**Determination of the share of As replaced by P that gives Al2SbAs (Pmm2) a specified mean nearest-neighbour distance**

The aim is to determine at which share of As replaced by P the mean nearest-neighbour distance of Al2SbAs (Pmm2) reaches 2.55 Å, within 0.01 Å. This is addressed with calculations at the PET-OMat-S level in UPET 0.3.1. Calculations are available only at 0, 33.3, 66.7 and 100 %.

Initially, a run is made at 33.3 %. It returns 2.52 Å. This is below the target. As a single run does not show which direction to take, a second run is made at 66.7 %. It gives 2.50 Å. Since the previous step took the result further from the target, a setting on the other side is tried next. At 0 %, the result is 2.55 Å. This meets the target of 2.55 Å. The search ends at 0 %, with 2.55 Å, after three runs.